**A screen of tin-doped crystals that contain phosphorus by maximum gap near the Fermi level**

The target is a maximum gap near the Fermi level of 0.658 eV, within 0.040 eV. There are 12 tin-doped crystals that contain phosphorus to choose from. Candidates are calculated one by one, using PBEsol in the unnamed code. For each candidate, the distance to the site's neighbours has already been calculated. The values are collected below.

```
candidate      crystal structure                                                                defect  mean distance to neighbours (Å)
Ga2InP3                    I-4m2                                            Sn-doped, cell of 30 atoms                             2.53
AlGa5As3P3                    Cm                                            Sn-doped, cell of 36 atoms                             2.55
Al4As3P                     Amm2                                            Sn-doped, cell of 64 atoms                             2.59
AlGaIn2As2P2                Fmm2                                            Sn-doped, cell of 32 atoms                             2.62
Al5SbAs3P                    R3m                                            Sn-doped, cell of 40 atoms                             2.58
Al3Ga2InAs3P3                 Cm                                            Sn-doped, cell of 36 atoms                             2.61
Al2AsP                        Cm                                            Sn-doped, cell of 72 atoms                             2.61
Al3GaSb2AsP                   Pm                                            Sn-doped, cell of 32 atoms                             2.63
Al2InP3                     P3m1  Sn-doped, −2.4% biaxial strain in the (0001) plane, cell of 24 atoms                             2.50
ZrP2S6                    P4_2/m                                            Sn-doped, cell of 36 atoms                             2.42
Zn2PN3                    Cmc2_1                                            Sn-doped, cell of 36 atoms                             2.01
Ga3AsP2                   Cmc2_1                                            Sn-doped, cell of 24 atoms                             2.56
```

Among tin-doped crystals that contain phosphorus, a larger distance to the site's neighbours mostly goes with a smaller maximum gap near the Fermi level. Earlier results show this. We use it to pick the next candidate.

Start with Sn-doped Al5SbAs3P. The calculation gives 0.342 eV.

That is too low. So the next crystal should have a smaller distance to the site's neighbours. The choice is Sn-doped Al2InP3, with a distance to the site's neighbours of 2.50 Å. It gives 0.900 eV.

A linear estimate points to a distance to the site's neighbours of roughly 2.53 Å. Of the remaining crystals, Sn-doped Ga2InP3 is closest, with 2.53 Å. The calculation gives 1.053 eV.

This step went the wrong way. Sn-doped Ga2InP3 was chosen for its distance to the site's neighbours, but the result moved away. The distance to the site's neighbours alone does not decide. The search continues. Since the value is too high, the next candidate should have a larger distance to the site's neighbours. That is Sn-doped Ga3AsP2, at 2.56 Å, and it yields 0.651 eV.

This is the crystal we were looking for.